I am searching for the biaxial strain in its plane that brings the electron affinity of WMoS4 (single layer) to 3.947 eV, within 0.006 eV. Each run is a PBE calculation in VASP. Runs are possible at -2, -1, 0, +1 and +2 % and at no other setting.

The first run, at +1 %, gives 4.252 eV. The value is above the target. To find out which way to move, I ran -1 %, which gives 3.965 eV.

Still short of the target after a step the right way. I tried -2 %, further on: 3.950 eV. That matches 3.947 eV within tolerance. Done.